The aim is to find the biaxial strain in the (10-10) plane at which Ba2TaBiO6 (R-3) has a strain normal to the plane of -1.66 %, within 0.20 %. Method: PBEsol in the unnamed plane-wave code. The available settings are -2, -1, +1 and +2 %, and no others can be run.

The first run, at -1 %, gives 1.08 %. +2 % comes next, because a crystal that is stretched in a plane usually gets thinner across it and the value so far is too high. It gives -2.68 %. A linear estimate from the last two runs puts the target near +1.2 %. The closest setting, +1 %, gives -1.64 %. This meets the target of -1.66 % within the tolerance, and the search ends after three runs.